The question is which pressure brings the lattice parameter c of Nb3P (I-42m) to 4.874 Å, within 0.010 Å. Calculations with PBEsol in the unnamed plane-wave code answer it. The set of possible settings is limited to 0, 5, 10 and 20 GPa.

The search starts at 0 GPa. The result is 4.959 Å.
The value so far is too high. It is known that pressure usually shortens the lattice parameters. This points to 10 GPa. The run there gave 4.899 Å.
The last step went the right way, but not far enough. The next run goes further, to 20 GPa. It gives 4.850 Å.
No available setting hits 4.874 Å within the tolerance. The target lies between the results for 10 GPa and 20 GPa. The closest is 20 GPa, with 4.850 Å. Interpolating linearly between 10 GPa and 20 GPa gives about 15.1 GPa.